Looking through crystals that contain indium for the target effective hole mass

Task: among 11 crystals that contain indium, locate one whose effective hole mass lies within 0.02 mₑ of 0.15 mₑ. Each candidate gets its own PBE+D3(BJ) calculation in VASP.

Earlier calculations supply the band gap of the candidates. They appear in the following table.

```
candidate             band gap (eV)
AlGaIn4Se3S3 (Cm)              1.34
InB6N7 (Fmm2)                  2.95
Ga7InSe8 (P3m1)                0.63
Ga3In9TeSe9S2 (P31m)           0.36
ScInSe3 (P3m1)                 0.98
AlGa4In3S8 (P3m1)              1.23
ZnIn2S4 (R3m)                  0.30
InBi3Se3S3 (R3m)               0.46
InS (P6_3mc)                   0.78
GaIn3S4 (Pm)                   0.83
Al2GaIn3As3P3 (P31m)           0.51
```

For crystals that contain indium, earlier results link a larger band gap to a larger effective hole mass in most cases. That guides which candidate comes next.

We start with GaIn3S4 and get 0.28 mₑ. Above target, so a smaller band gap is next: Al2GaIn3As3P3 (0.51 eV) gives 0.16 mₑ. That settles it. This crystal is the one sought, found after two runs.